Using LDA in CP2K 2026.2, I looked for the share of Te replaced by Se at which the volume per atom of HgTe (zinc blende) equals 33.8 Å³ to within 0.3 Å³. I could only run the calculations at 0, 25, 50, 75 and 100 %, so the answer has to come from those settings.

I started at 25 % and got 32.4 Å³.

Too low, but a single run does not show which way the value moves. A second run at 0 % gives 33.9 Å³. This is within the tolerance, so the search is over.